## Tuning the volume per atom of LaYAl2O6 (I-42m) through the strain along [100] under uniaxial stress

For LaYAl2O6 (I-42m), we look for the strain along [100] under uniaxial stress that brings the volume per atom to 10.56 Å³, allowing a deviation of 0.01 Å³, and we do so by running SevenNet-0+D3(BJ) calculations in SevenNet. In answering this, we are restricted to the settings at which a run can be made, namely -1.6, -0.8, 0, +0.8 and +1.6 %.

The first run, at 0 %, gives 10.52 Å³.

To correct a value that is too low, we use the fact that stretching a crystal usually gives it more volume. It points to +0.8 % as the next setting, for which we find 10.56 Å³.

This meets the target of 10.56 Å³ within the tolerance, which brings the search to an end.